At which pressure does HfTiS2O2 (Cmmm) have a mean nearest-neighbour distance of 2.1043 Å, within 0.0040 Å? To find out, we run PBEsol calculations in ABINIT at several settings. Calculations are available only at 0, 4, 8, 12 and 16 GPa, so the answer has to be chosen from among these settings.

At 0 GPa, the first run gives a value of 2.1595 Å. We know that pressure usually brings the atoms closer together. With the value so far too high, this tells us to continue with 8 GPa, and that run yields 2.1198 Å. Drawing a straight line through the last two results, we expect the target near 11.1 GPa. We therefore run at 12 GPa, the closest available setting, and obtain 2.1031 Å. The search is finished after three runs, since 2.1031 Å at 12 GPa meets the target of 2.1043 Å.